### The band gap of LaSb5O12 (R-3m) as a function of biaxial strain in the (0001) plane: locating the target

This part of the work searches over biaxial strain in the (0001) plane for LaSb5O12 (R-3m) until its band gap matches 3.173 eV to within 0.007 eV, using PBEsol calculations in Quantum ESPRESSO. For now, the set of settings we can run is limited to 0, +0.5, +1 and +1.5 %.

The first run, at 0 %, gives 3.194 eV.

A value that is too high from the very end of the range narrows things down to one side. Our next run therefore used +1 %, and it returned 3.124 eV.

A linear estimate from the last two runs points to about +0.30 %. The nearest available setting is +0.5 %, and it gives 3.160 eV.

Between the neighbouring settings 0 % and +0.5 % lies the target of 3.173 eV, and neither result lands within the tolerance. The nearest is +0.5 % at 3.160 eV. For reference, a straight line through both results hits 3.173 eV at about +0.31 %.